Search over strain along [110] under uniaxial stress for the target transverse strain of BN (zinc blende)

The goal is the strain along [110] under uniaxial stress that brings the transverse strain of BN (zinc blende) to −0.34 %, with a tolerance of 0.03 %. The runs use PBEsol in Quantum ESPRESSO. The search is limited to the settings -3, -1.5, +1.5 and +3 %.

At −1.5 %, the first calculation yields 0.16 %.

The value so far is too high. Since a crystal that is stretched in one direction usually shrinks across it, the search moves to +1.5 %, which gives −0.17 %.

The last two runs, joined by a straight line, point to roughly +3.0 %. At +3 %, the nearest available setting, the result is −0.33 %.

That is within the tolerance, which ends the search after three runs.